For SiO2 (P3_121), we search for the share of Si replaced by Ti that brings the formation energy to −2.98 eV/atom. A result within 0.01 eV/atom counts as a match. The method is MACE-MPA-0, and the program is MACE. The runs are limited to 0, 33.3, 66.7 and 100 %.

The first result, at 33.3 %, is −3.03 eV/atom. This is too low. One run does not show which way to go. So we make a second run at 0 %. It gives −2.97 eV/atom. This result is within the tolerance. The search took two runs in total.